Using the biaxial strain in the (111) plane to reach a given mean nearest-neighbour distance for SiO2 (Fd-3m)

Using UPET 0.3.1 with PET-OMAD-S+D3(BJ), we search for the biaxial strain in the (111) plane at which the mean nearest-neighbour distance of SiO2 (Fd-3m) equals 1.6101 Å within 0.0005 Å. Calculations are possible at -1, -0.5, 0, +0.5 and +1 %, but not at any setting in between.

Starting at 0 %, we obtain 1.6069 Å. At this stage the value is too low. We know that stretching a crystal usually moves its atoms apart, so we move to +1 % and obtain 1.6116 Å. A linear estimate from the last two runs puts the target at about +0.68 %. The nearest setting we can use is +0.5 %, giving 1.6092 Å. Between +0.5 % and +1 % the result passes through 1.6101 Å, but neither setting gives a value within the tolerance. The nearer one is +0.5 %, with 1.6092 Å. On a straight line between the two results, the target would sit at approximately +0.69 %.